This section describes how I searched 14 crystals of space group P1 for a band gap of 8.52 eV (within 0.20 eV), computing the band gap for each candidate in turn with PBE0@PBE in GPAW 26.7.0. All calculations used structures that had previously been relaxed with r2SCAN. Each candidate's mean atomic mass is known in advance, as shown in the table below.

```
candidate       mean atomic mass (u)
Al5Ga2InAs2P6                  45.30
Zr3HfO8                        48.35
Al5Ga3N8                       28.51
AlGaIn2S6                      51.87
GeSnSeS3                       61.08
Zn4Si3GeN8                     33.15
Zn4SiGe3N8                     38.72
Ge3SnSe2S6                     57.24
Mg4Si3GeN8                     22.89
GeSn3Se2S6                     64.92
Al3Ga2In3As2P6                 56.28
CdSiGeSnO7                     40.35
Si3CO8                         18.69
Si3GeO8                        23.74
```

In earlier results for crystals of space group P1, the ones whose mean atomic mass is higher mostly have a band gap that is smaller. This trend, which I apply only within crystals of space group P1, guided the choice.

The band gap of Al5Ga2InAs2P6, the first candidate, is 2.89 eV. To raise the result, I turned to Mg4Si3GeN8, which has a lower mean atomic mass of 22.89 u. Its result is 5.87 eV. Since the result falls short of the target, the next candidate has a lower mean atomic mass. I took Si3CO8 (18.69 u) and obtained 8.56 eV. This crystal is therefore the one I was looking for.